One of 16 crystals that contain bismuth is wanted with a Fermi velocity of 5.623 ×10⁵ m/s, within 0.300 ×10⁵ m/s. Candidates are calculated one at a time with PBEsol, using Quantum ESPRESSO 7.5. Each candidate comes with a known mean atomic mass, collected in the table below.

| candidate | mean atomic mass (u) |
|---|---|
| NiReBi (half-Heusler) | 151.29 |
| Cd2BiCl (R3m) | 117.31 |
| BiSb (NiAs type) | 165.37 |
| GaBiN2 (P-4m2) | 76.68 |
| PtBi (NiAs type) | 202.03 |
| CaHgBi (half-Heusler) | 149.88 |
| InBi (P4/mmm) | 161.90 |
| AgBi (P4/mmm) | 158.43 |
| BiP (zinc blende) | 119.98 |
| GaBi (P4/nmm) | 139.35 |
| TiCdBi2 (R-3m) | 144.56 |
| HgSiBi2 (P3m1) | 161.66 |
| AgPtRhBi (F-43m) | 153.71 |
| GaTlBi2 (P4/mmm) | 173.02 |
| SrZrBi2 (R-3m) | 149.20 |
| NaPtRhBi (F-43m) | 132.49 |

In earlier calculations on crystals that contain bismuth, a higher mean atomic mass has mostly been accompanied by a higher Fermi velocity, which gives the search a sensible direction. To start with, BiSb is calculated and gives 7.335 ×10⁵ m/s. Being too high, the result points towards a lower mean atomic mass, so SrZrBi2 is tried next. Its mean atomic mass is 149.20 u, and it yields 5.723 ×10⁵ m/s. This result is close enough to the target of 5.623 ×10⁵ m/s, which makes this crystal the one sought.